At which pressure does the net spin moment per atom of ThFe2 (cubic Laves) come to 1.161 μB, within 0.003 μB? The question was answered with r2SCAN calculations carried out in the unnamed code. Runs are available at 0, 3, 6, 9 and 12 GPa and at no other settings, which means the setting in question can only be one of these.

A first calculation at 0 GPa yields 1.264 μB. With the first run placed at an extreme setting and its result too high, the remaining choices all lay on one side of it. The search therefore continued with 3 GPa, and the result there was 1.220 μB. From a straight line through the last two runs, the target should be reached at about 7.0 GPa. The next run is therefore made at 6 GPa, the nearest setting available, and gives 1.191 μB. Drawing a straight line through the two most recent points puts the target at roughly 9.1 GPa, and the run at 9 GPa, the nearest available setting, yields 1.167 μB. Continuing in the same direction, the next run at 12 GPa gives 1.153 μB. The search ended without a setting inside the tolerance. Between the neighbouring settings 9 GPa and 12 GPa, the results bracket 1.161 μB, yet both miss it by too much. The closest is 9 GPa with 1.167 μB, while linear interpolation places the target near 10.3 GPa.